At what biaxial strain in the (0001) plane does the strain normal to the plane of Si3Sn5 (P3m1) reach −0.43 %, within 0.09 %? Calculations with PBEsol in VASP are used to answer this. Calculations are available only at -1.5, -0.75, +0.75 and +1.5 %.

A first calculation at +1.5 % gives −0.81 %.

It is known that a crystal that is stretched in a plane usually gets thinner across it. With the value so far too low, the search moves to +0.75 %, which yields −0.43 %.

The result lies within the tolerance, so the search stops here.